Finding a wanted net spin moment per atom among films with (100) faces

Here the question is which of 10 films with (100) faces has a net spin moment per atom of 0.5 μB, within 0.1 μB. To answer it, I calculate the net spin moment per atom with PBE in the unnamed plane-wave code, one crystal at a time.

For each candidate, the density of states near the Fermi level is known from earlier calculations and is given here.

```
candidate	crystal structure	film	DOS within 0.2 eV of the Fermi level (states/eV per atom)
CoCu2O3(100)	–	8 Å, Co at the surface	0.74
YTiO3(100)	Pnma	8.6 Å	0.26
Mn4Al2SbAs(100)	–	10 Å, As at the surface	0.65
Y5Mn5Al3Ga2(100)	–	10 Å, Ga at the surface	1.00
Al4Co2Cu3(100)	–	9 Å, Co at the surface	0.68
Mn2AlB2(100)	Cmmm	10.1 Å	0.51
MnFe2Co3(100)	–	8 Å, Mn at the surface	0.86
AlFe6AsN2(100)	I-42m	5.2 Å	0.97
TiFeB2(100)	Pmn2_1	9.1 Å	0.58
FeNi(100)	C2/m	12.4 Å	1.02
```

Among films with (100) faces, a higher density of states near the Fermi level mostly goes with a larger net spin moment per atom, as earlier results show. This tells me which candidate to try.

I begin the search with FeNi(100) and obtain a net spin moment per atom of 1.7 μB. Since the value is too high, I choose a crystal with a lower density of states near the Fermi level, namely Mn4Al2SbAs(100) at 0.65 states/eV per atom. Its result is 1.3 μB. Too high, so the next candidate should have a lower density of states near the Fermi level. I pick YTiO3(100), with 0.26 states/eV per atom, which gives 0.2 μB. That is too low, so I turn to a crystal with a higher density of states near the Fermi level: Mn2AlB2(100), whose density of states near the Fermi level is 0.51 states/eV per atom. It gives 0.5 μB. This crystal meets the requirement, so no further candidates need to be checked.